Finding the strain along [001] under uniaxial stress that gives GaCuSe2 (I-42d) a target volume per atom

The volume per atom of GaCuSe2 (I-42d) should come to 21.44 Å³, within 0.01 Å³. I search over the strain along [001] under uniaxial stress, with PBEsol+D3(BJ) in SIESTA. I have no settings other than -1, -0.5, 0, +0.5 and +1 % to work with.

At 0 % the result is 21.49 Å³. So far the result is too high. I know that stretching a crystal usually gives it more volume. That points to -0.5 %, and there I got 21.47 Å³. From a straight line through the last two runs: about -1.25 %. Next run at -1 %, the closest I can use. Result: 21.44 Å³. That meets the target of 21.44 Å³, and I end the search.

All runs described above are listed below in the order I made them.

| strain (%) | volume per atom (Å³) |
|---|---|
| 0 | 21.49 |
| -0.5 | 21.47 |
| -1 | 21.44 |